### Finding the strain along [110] under uniaxial stress at which ZrNbN2 (P4/mmm) reaches a target mean nearest-neighbour distance

The question addressed here is the strain along [110] under uniaxial stress needed for the mean nearest-neighbour distance of ZrNbN2 (P4/mmm) to reach 2.232 Å within 0.003 Å. It is answered by PBE calculations run in the unnamed code. Calculations are available only at -3, -2, -1 and 0 %.

A first calculation at 0 % yields 2.254 Å. It is known that stretching a crystal usually moves its atoms apart. Given a result that is too high, the search continued with −2 %, which gave 2.209 Å. A straight line through the previous two results crosses the target at about −1.0 %. Taking the nearest available setting, −1 %, yields 2.231 Å. With this result inside the tolerance, the search is complete.